Finding the pressure at which HfSnPb2O6 (I4mm) reaches a target mean nearest-neighbour distance

We determine at what pressure the mean nearest-neighbour distance of HfSnPb2O6 (I4mm) comes to 2.1240 Å within a tolerance of 0.0009 Å. The calculations are carried out with PBEsol in GPAW. The setup permits computations at 0, 2, 4 and 6 GPa, and no further settings are included in the series.

The search opens with a run at 0 GPa, which gives 2.1367 Å. As the current result is too high and pressure usually brings the atoms closer together, the search continues on the side this indicates, with 4 GPa. That run gives 2.1242 Å. This lies within the tolerance around the target of 2.1240 Å, so the search ends here after two runs.